Reaching a chosen heat capacity at 300 K in CdTe (zinc blende) by adjusting share of Te replaced by S

Our aim is to tune the share of Te replaced by S until the heat capacity at 300 K of CdTe (zinc blende) equals 23.9 J/(K·mol of atoms) within 0.1 J/(K·mol of atoms), with every step computed using PET-OMAD-S in UPET 0.3.1. In answering it, we can draw only on calculations at 25, 50, 75 and 100 %, the settings at which runs are possible.

At 25 %, the initial run gives a value of 24.2 J/(K·mol of atoms).

An extreme setting was used for the first run, and the value it produced is too high. This leaves settings on one side only, and the natural next step is 50 %. That run gives 23.9 J/(K·mol of atoms).

Since this is within the tolerance, no further runs are needed, and the search ends after two runs.